**Which of the crystals that contain silicon meets a target minimum direct gap**

Target: a minimum direct gap of 0.43 eV, within 0.10 eV. Candidates: 12 crystals that contain silicon. Method: PBEsol in GPAW 26.7.0, one calculation per candidate.

The table below gives the known mean atomic mass of each candidate.

| candidate | structure | mean atomic mass (u) |
|---|---|---|
| TiSiO4 | C2 | 23.32 |
| SiGeO4 | Cc | 27.45 |
| Si3GeC4 | Pmm2 | 25.62 |
| Si3Sn2 | C2/m | 64.33 |
| HfSi5Ge6 | C2 | 62.89 |
| Zr2HfSiC4 | P3m1 | 54.63 |
| HfSiGe4N8 | C2/m | 43.51 |
| ZrSi3O8 | P2/m | 25.29 |
| Si3Ge | Pmm2 | 39.22 |
| Si9C | I-4 | 26.48 |
| SiGe2 | Imm2 | 57.78 |
| ZnSi2GeO6 | R3 | 29.02 |

The choice is guided by a trend seen earlier for crystals that contain silicon: those with a higher mean atomic mass tend to have a smaller minimum direct gap.

We start with SiGe2. Its minimum direct gap comes out at 0.97 eV. Above target. Next is Si3Sn2, chosen for its higher mean atomic mass (64.33 u), and it gives 0.20 eV. By a straight line through the two latest points, the target corresponds to a mean atomic mass of about 62.37 u. We pick HfSi5Ge6, at 62.89 u, and get 0.44 eV. With 0.44 eV, the crystal HfSi5Ge6 meets the target. That took three runs in total.